This experiment determines, with PBE in VASP 6.6.1, the strain along [100] under uniaxial stress at which ZrNbRu2Si2 (Pm) has a mean nearest-neighbour distance within 0.0006 Å of 2.5400 Å. The protocol allows calculations at -2, -1, 0, +1 and +2 % and at no intermediate or further settings.

At 0 % the first result is 2.5487 Å. At this stage the result is too high, and stretching a crystal usually moves its atoms apart. Setting -1 % is therefore run next. It gives 2.5451 Å. A straight line through the last two runs reaches the target at about -2.4 %. The nearest available setting is -2 %, which gives 2.5401 Å. This meets the target of 2.5400 Å within the tolerance, and the search stops here.